The task is to find, among 9 crystals that contain manganese, a crystal whose band gap is 2.6 eV to within 0.1 eV. The band gap is computed with HSE06 in the unnamed plane-wave code, one crystal after another. For each candidate we already have the mean atomic mass, which is shown here.

\begin{tabular}{lrr}
\hline
candidate & structure & mean atomic mass (u) \\
\hline
ZrMnIrSi & F-43m & 91.6 \\
MnCoF6 & R-3 & 28.5 \\
La2MnCdO6 & R-3 & 54.1 \\
MnCu2SiS4 & Pmn2\_1 & 42.3 \\
Mn3Cd2Re3Ge4 & Cmmm & 103.2 \\
Mn2Ir7 & P-31m & 161.7 \\
Mn2As2O7 & C2/m & 33.8 \\
MnAlCu2 & Heusler & 52.3 \\
Zr3Mn3Ir3SiGe2 & Imm2 & 99.0 \\
\hline
\end{tabular}

Among crystals that contain manganese, a higher mean atomic mass has so far mostly gone with a smaller band gap. This guides the choice of the next candidate.

For MnAlCu2, the first crystal we calculate, the band gap is 0.0 eV. As the value falls short of the target, the next candidate is chosen with a lower mean atomic mass. This is MnCoF6 (28.5 u), which yields 2.6 eV. This is the crystal that meets the target of 2.6 eV, so the search is complete.